## HfTi3Si4 (Pm): finding the share of Si replaced by Al that gives the wanted lattice parameter a

Here we look for a share of Si replaced by Al that brings the lattice parameter a of HfTi3Si4 (Pm) to 5.075 Å. The tolerance is 0.003 Å. The runs use r2SCAN in VASP. The calculations can be done at 0, 6.25, 12.5 and 25 %. No other settings are available.

Our first setting is 0 %. It gives 5.059 Å.
The first run sat at one end of the settings, and the value was too low. There is nowhere to go but the other way. So the next run uses 12.5 %, which gives 5.095 Å.
Draw a straight line through the last two results. It hits the target near 5.6 %. We run at 6.25 %, the closest setting we have, and get 5.077 Å.
Good, that is within the tolerance. No more runs are needed.